Search among crystals with the cubic perovskite structure for a target maximum zone-centre phonon frequency without LO shift

This section searches 11 crystals with the cubic perovskite structure for a maximum zone-centre phonon frequency without LO shift of 564.6 cm⁻¹, within 10.0 cm⁻¹. Each candidate is calculated in turn with r2SCAN in the unnamed plane-wave code. The following table gives the bulk modulus of each candidate. The values come from earlier calculations.

```
candidate,bulk modulus (GPa)
BaSnO3,158
BaTiO3,181
CaTiO3,195
BaZrO3,163
LaAlO3,212
YAlO3,222
NaSbO3,181
RbCdF3,66
KZnF3,85
SrTiO3,189
SnPbO3,171
```

For crystals with the cubic perovskite structure, earlier results link bulk modulus and maximum zone-centre phonon frequency without LO shift. A higher value of one mostly comes with a higher value of the other. The choice of candidates follows this. The first candidate is CaTiO3. Its maximum zone-centre phonon frequency without LO shift comes out as 589.3 cm⁻¹. Too high a value calls for a lower bulk modulus. The next candidate is BaTiO3, at 181 GPa. The result is 470.2 cm⁻¹. By a straight line through the last two points, the target lies near a bulk modulus of 192 GPa. Of the candidates left, SrTiO3 is closest, with 189 GPa. It yields 535.3 cm⁻¹. The bulk modulus of the wanted crystal is expected between 189 GPa and 195 GPa. This follows from the results so far and the rule used in the search. No untried candidate falls between these values. The search closes after three runs. The nearest result is that of CaTiO3, at 589.3 cm⁻¹.